**The longitudinal speed of sound of PbSe (rock salt) as a function of share of Se replaced by S: work so far**

Using PBEsol in VASP 6.6.1, we search for the share of Se replaced by S that brings the longitudinal speed of sound of PbSe (rock salt) to 3.558 km/s, accepting any result within 0.020 km/s. Only the settings 0, 25, 50, 75 and 100 % are available for runs.

A first run at 0 % yields 3.337 km/s. The first run already used the setting at the end of the range, and its value came out too low. Only settings on one side remain, so the next run used 25 %, which gave 3.407 km/s. From a linear estimate through the last two points, the target lies near 79 %. We ran the closest available setting, 75 %, and obtained 3.560 km/s. The target is met at 75 % with 3.560 km/s. In total the search needed three runs.